### Finding the share of Se replaced by Te that gives InAgSe2 (R-3m) a chosen lattice parameter c

We want to find the share of Se replaced by Te at which InAgSe2 (R-3m) has a lattice parameter c of 6.8446 Å, within 0.0200 Å. To find it, we use calculations with PBEsol, carried out in the unnamed plane-wave code. Calculations are available only at the following settings: 0, 16.7, 50, 83.3 and 100 %.

A first run at 16.7 % yields 6.9241 Å. The value is too high. Since one run cannot tell us in which direction to move, we try a second setting, 0 %, and obtain 6.8375 Å. The result lies within the tolerance, so no further runs are needed. An interpolation between the runs places a value of exactly 6.8446 Å at roughly 1.4 %.